Electron affinity of CdTe (zinc blende) as a function of thickness of a film with (110) faces

Exercise: at which thickness of a film with (110) faces does the electron affinity of CdTe (zinc blende) reach 3.664 eV, within 0.020 eV? We answer this with LAK calculations in VASP 6.6.1. Structural relaxation was carried out separately, with PBE, prior to these calculations. Consider only 4.7, 7, 9.4 and 11.7 Å, since runs at any other setting are not possible here.

Start with 4.7 Å. The result is 3.349 eV. At the outermost setting the value is too low. The remaining candidates all lie on one side, and the next is 9.4 Å. This run gives 3.725 eV. The target lies between the results at 4.7 Å and 9.4 Å. The next run is therefore at 7 Å, between them. It gives 3.663 eV. The value is accepted. In total, three runs were made.